Screening crystals that contain silver for volume per atom

Among 12 crystals that contain silver, the one sought has a volume per atom of 16.69 Å³, allowing 0.70 Å³. Its volume per atom is obtained candidate by candidate with MACE-MPA-0+D3(BJ) in MACE.

The mean atomic mass of each candidate is already known:

```
candidate,mean atomic mass (u)
Ag2O (Pn-3m),77
AgAuI2O8 (R3m),57
ZnAg2SiSO3 (Pc),49
AgBiS2 (R-3m),95
NbAgS3 (R3c),59
NaAgO (P4/mmm),49
CdAg2SiTe4 (I-42m),108
NaGa2AgBr8 (Amm2),76
AgIO4 (I-42m),50
Cs2InAgCl6 (Fm-3m),70
AlAgS2 (P3m1),50
Rb2Ag2SiGeO6 (C2),49
```

Among crystals that contain silver, a higher mean atomic mass has mostly gone with a larger volume per atom in earlier results, and the search uses this to choose.

The first candidate is NaGa2AgBr8, with a volume per atom of 33.89 Å³.

Too high a value calls for a lower mean atomic mass. The candidate ZnAg2SiSO3, with 49 u, is calculated next and gives 14.49 Å³.

Since the result falls short of the target, AgAuI2O8 follows, its mean atomic mass being higher at 57 u. The result is 32.65 Å³.

With the result too high, AgIO4 is chosen for its lower mean atomic mass of 50 u. It returns 16.38 Å³.

The search ends here, since this crystal meets the target of 16.69 Å³.